This search aims to find the biaxial strain in the (0001) plane at which GeBiSb3Te7 (P3m1) attains a volume per atom of 32.34 Å³, to within 0.02 Å³, using rev-vdW-DF2 calculations in VASP. Only the settings 0, +0.5, +1 and +1.5 % were available for the calculations, and any answer must be drawn from them.

The first run, at 0 %, gives 32.04 Å³.

The value so far was too low. Because stretching a crystal usually gives it more volume, the next run used +0.5 %, which gave 32.19 Å³.

Drawing a straight line through the last two results places the target near +1.00 %. The run at +1 %, the nearest possible setting, gives 32.34 Å³.

The value is therefore acceptable, and the search concludes after three runs in total.